Among 15 films with (001) faces, one with an ionisation energy of 5.8 eV is wanted, to within 0.1 eV. The ionisation energy is obtained for each candidate in turn with PBEsol, using VASP. Previous calculations give the mean nearest-neighbour distance for each of the candidates. These values are set out in the table that follows.

| candidate | crystal structure | film | mean nearest-neighbour distance (Å) |
|---|---|---|---|
| RbTcO4(001) | I4_1/a | 9.8 Å | 1.9114 |
| SrZrO3(001) | Pnma | 8.6 Å | 2.1145 |
| KBrO4(001) | I4_1/a | 6.5 Å | 1.8316 |
| SrCaSi(001) | Pnma | 9.0 Å | 3.0083 |
| ZrSiO4(001) | – | 8 Å, O at the surface | 1.7366 |
| SnSe(001) | rock salt | 8.9 Å | 2.8783 |
| ZrTiO4(001) | P2/c | 12.7 Å | 1.9360 |
| YWN3(001) | C2/c | 5.8 Å | 1.9363 |
| AlGaCu2O4(001) | Pnnm | 5.8 Å | 1.8287 |
| Pb4TeSe2S(001) | C2/m | 21.3 Å | 2.9006 |
| Zr3Ge2O10(001) | – | 8 Å, Ge at the surface | 1.8962 |
| Ag2CO3(001) | P2_1/m | 14.8 Å | 1.5703 |
| Ir2SbAsS2(001) | P2_1 | 11.8 Å | 2.3665 |
| Ti3Se2O4(001) | – | 7 Å, Se at the surface | 2.0356 |
| MgTi2O5(001) | Cmcm | 15.0 Å | 1.8571 |

Among films with (001) faces, a larger mean nearest-neighbour distance has mostly gone with a lower ionisation energy in earlier results, and the choice of candidates is guided by this. The first calculation, for RbTcO4(001), yields 7.5 eV. Since the result exceeds the target, Ir2SbAsS2(001) is chosen next for its larger mean nearest-neighbour distance of 2.3665 Å. Its value is 5.0 eV. A straight line through the last two results puts the target at a mean nearest-neighbour distance of about 2.2209 Å. Of the candidates left, SrZrO3(001) comes closest (2.1145 Å), and it gives 5.8 eV. The search therefore ends here, after three runs, with this crystal as the answer.